The task is to find out at which pressure the minimum direct gap of Zn2TeSe (P3m1) equals 0.687 eV, within 0.010 eV, using calculations with PBE in FLEUR. A different method, PBEsol, was used earlier to relax the crystal structures. One practical point before we go on: calculations can be done only at 0, 2, 4, 6 and 8 GPa.

The calculation at 0 GPa comes first and gives 0.570 eV.

Here is what we know so far: the first run used the end of the range, and its value is too low. The remaining settings all lie on one side of it. Trying 4 GPa next, we get 0.686 eV. That is close enough to the target of 0.687 eV, so the search stops here after two runs.